**Pressure as a control parameter for the volume per atom of Ga2InP3 (R3)**

The target is a volume per atom of 22.6 Å³ for Ga2InP3 (R3), within 0.1 Å³. The corresponding pressure is located by a sequence of GFN1-xTB calculations in tblite. Only the settings 0, 1.5, 3 and 4.5 GPa are accessible to the calculations.

The initial run is made at 0 GPa and yields 23.4 Å³.

The current value is too high. It is known that pressure lowers the volume per atom. The search therefore moves to 1.5 GPa, which yields 23.0 Å³.

From a linear estimate based on the last two runs, the target lies at about 3.0 GPa. The next run is therefore made at 3 GPa, the nearest available setting, and gives 22.6 Å³.

Since this is within the tolerance, the search terminates here, having required three runs.